**Searching crystals of 5 elements for a set effective electron mass**

Among 10 crystals of 5 elements, the aim was an effective electron mass of 0.223 mₑ to within 0.020 mₑ. Each candidate was calculated in turn with PBEsol in the unnamed code.

From earlier calculations, the candidates had the following values of band gap:

| candidate | band gap (eV) |
|---|---|
| Y2Cu2SeSO2 (Imma) | 1.425 |
| Cd2SiGeAs2P2 (C2) | 0.747 |
| CdCu2SiSeS3 (Cm) | 0.878 |
| BaSrHfTiO6 (Pmmm) | 2.403 |
| Zn3In3AsP2Te3 (Cm) | 0.412 |
| BaLiLaTeO6 (F-43m) | 3.306 |
| KSrCO3F (P-6m2) | 4.184 |
| Al3In3Sb2As3P (P31m) | 0.427 |
| Y3ScGa4In4N12 (P3m1) | 1.243 |
| Ag10P2S8ICl3 (Cm) | 1.210 |

For crystals of 5 elements, a larger band gap had mostly come with a larger effective electron mass in earlier results, so the search followed that trend.

The search began with BaSrHfTiO6, at 0.614 mₑ.

To bring the value down, we picked CdCu2SiSeS3, with a smaller band gap of 0.878 eV, and obtained 0.146 mₑ.

A straight line through the last two results put the target at a band gap of about 1.129 eV. Of those left, Ag10P2S8ICl3 came nearest, at 1.210 eV, and gave 0.210 mₑ.

With this result the crystal was identified, and the search was complete.